## Longitudinal speed of sound of AlAs (zinc blende) as a function of share of As replaced by P

The question considered here is at which share of As replaced by P the longitudinal speed of sound of AlAs (zinc blende) reaches 6.957 km/s, to within 0.100 km/s. It is answered by calculations with PBEsol in GPAW. Only the settings 0, 25, 50, 75 and 100 % are accessible to calculation.

A first calculation at 100 % yields 7.933 km/s. The first run used a setting at one end of the available range, and its result was too high. Only settings on one side therefore remain, and the next run uses 75 %, which gives 7.224 km/s. The direction was right, the distance too small. A run at 50 %, beyond the last setting, gives 6.663 km/s. For the neighbouring settings 50 % and 75 %, the results lie on either side of the target of 6.957 km/s. Neither is close enough to it. A linear estimate puts the target at about 63 %, and the closest of the available settings is 75 %, which gives 7.224 km/s.

The runs described above are listed below in the order in which they were carried out.

```
share replaced (%)  longitudinal speed of sound (km/s)
100                                              7.933
75                                               7.224
50                                               6.663
```